We determine the pressure at which the mean nearest-neighbour distance of VO2 (I4/m) reaches 1.8236 Å to within 0.0020 Å, using PBE calculations performed with VASP 6.6.1. In the present work, only the settings 0, 5, 10 and 15 GPa were accessible to calculation.

At 0 GPa, the first result is 1.8523 Å.

The value obtained so far is too high. Since pressure usually brings the atoms closer together, the next run used 10 GPa, which gave 1.8237 Å.

The value thus meets the target of 1.8236 Å within the stated tolerance, and the search ends here after two runs.